# Locating a target minimum direct gap for GaAlP2 (P-4m2) by scanning the thickness of a film with (100) faces

Using Quantum ESPRESSO at the PBE level, we search for the thickness of a film with (100) faces that brings the minimum direct gap of GaAlP2 (P-4m2) to 1.59 eV within 0.04 eV. Runs are available at 5.8, 9.7, 13.6 and 17.5 Å and at no intermediate values.

Starting from 13.6 Å, the result is 1.46 eV.

Below target after one run, the search continues at 9.7 Å, with a result of 1.37 eV.

Since the previous step moved away from the target, the search turns to 17.5 Å, yielding 1.59 eV.

This value is within the tolerance, and the search stops here after three runs.